Identification of a crystal with a specified Young's modulus among crystals that contain selenium

Among 13 crystals that contain selenium, the one with a Young's modulus of 44 GPa, within 2 GPa, is sought. The Young's modulus is calculated with Stillinger-Weber in LAMMPS 22 Jul 2025 for one candidate at a time. For each candidate, the mean nearest-neighbour distance obtained in earlier calculations is shown below.

```
candidate,structure,mean nearest-neighbour distance (Å)
Hg5Te2Se3,R3m,2.666
ZnCdTeSe,Pmm2,2.570
Zn5Te3Se2,I-4m2,2.544
Zn2CdTe2Se,Cm,2.560
ZnCdSeS,Pmm2,2.446
Cd5Se4S,Imm2,2.584
Cd5HgSeS5,P3m1,2.533
Hg2SeS,Cm,2.562
Hg2SeS,P-4m2,2.566
Hg4SeS3,P-43m,2.552
Cd6TeSe4S,P3m1,2.611
Hg4TeSeS2,P1,2.584
Zn5Cd2Se7,R3m,2.471
```

The choice of candidates is guided by earlier results for crystals that contain selenium, in which a larger mean nearest-neighbour distance mostly goes with a lower Young's modulus. As the first candidate, ZnCdSeS is calculated, and its Young's modulus comes out as 93 GPa. This result is above the target, so a crystal with a larger mean nearest-neighbour distance is taken next: Cd6TeSe4S, whose mean nearest-neighbour distance is 2.611 Å. It gives 74 GPa. The last result exceeds the target. A candidate with a larger mean nearest-neighbour distance is therefore calculated: Hg5Te2Se3 (2.666 Å), which yields 44 GPa. The target is met by Hg5Te2Se3, with a value of 44 GPa. The search required three runs.